# Minimum direct gap of ZnS (R3m) as a function of pressure

This search seeks the pressure at which the minimum direct gap of ZnS (R3m) equals 3.02 eV within 0.03 eV, computed with r2SCAN in VASP. All crystal structures had been relaxed with PBEsol prior to these calculations. The accessible settings are restricted to 0, 3, 6 and 12 GPa.

The first run, at 0 GPa, gives 2.84 eV.

An end setting was tried first, and its result fell below the target. Settings on one side are left, so 6 GPa is run next, yielding 3.16 eV.

The linear estimate is about 3.4 GPa. Its nearest available setting, 3 GPa, returns 3.00 eV.

This is within tolerance, and the search ends.